Crystals of two elements: looking for a given heat capacity at 300 K

This search goes through 10 crystals of two elements to find one with a heat capacity at 300 K of 9.5 J/(K·mol of atoms) within 0.1 J/(K·mol of atoms). Candidates are calculated one by one using PET-OMAD-S in UPET.

We start from the mean nearest-neighbour distance of each candidate, which earlier calculations provide. The table shows the values.

```json
[
  {"candidate": "PtP2 (Pa-3)", "mean nearest-neighbour distance (Å)": 2.25},
  {"candidate": "NbSb2 (C2/m)", "mean nearest-neighbour distance (Å)": 2.84},
  {"candidate": "Al3Pd5 (Cmmm)", "mean nearest-neighbour distance (Å)": 2.59},
  {"candidate": "ScAu2 (I4/mmm)", "mean nearest-neighbour distance (Å)": 2.85},
  {"candidate": "Ga2S3 (R-3c)", "mean nearest-neighbour distance (Å)": 2.39},
  {"candidate": "SiC7 (P-43m)", "mean nearest-neighbour distance (Å)": 1.62},
  {"candidate": "ZrAl3 (Cu3Au type)", "mean nearest-neighbour distance (Å)": 2.88},
  {"candidate": "MgAg (CsCl type)", "mean nearest-neighbour distance (Å)": 2.84},
  {"candidate": "Si5Ge3 (P-4m2)", "mean nearest-neighbour distance (Å)": 2.38},
  {"candidate": "CuPd3 (Cu3Au type)", "mean nearest-neighbour distance (Å)": 2.69}
]
```

The choice is guided by what earlier results show for crystals of two elements: where the mean nearest-neighbour distance is larger, the heat capacity at 300 K is mostly higher as well.

Our first candidate, NbSb2, gives a heat capacity at 300 K of 24.0 J/(K·mol of atoms). To bring the result down, we choose SiC7, whose mean nearest-neighbour distance of 1.62 Å is smaller. Its result is 9.5 J/(K·mol of atoms). That matches the target within the tolerance, and the search ends with this crystal.